Task: find the biaxial strain in the (001) plane at which the in-plane stress of SiGeC (Imm2) reaches −1.89 GPa, within 0.40 GPa. Calculations with PBEsol in VASP 6.6.1. Runs are available only at -2, -1, +1 and +2 %.

Start at +1 %. Result: 2.09 GPa. Value so far is too high. Since more stretching needs more tensile stress, the next setting is −1 %, which gives −1.75 GPa. The result is close enough to −1.89 GPa. Search ends.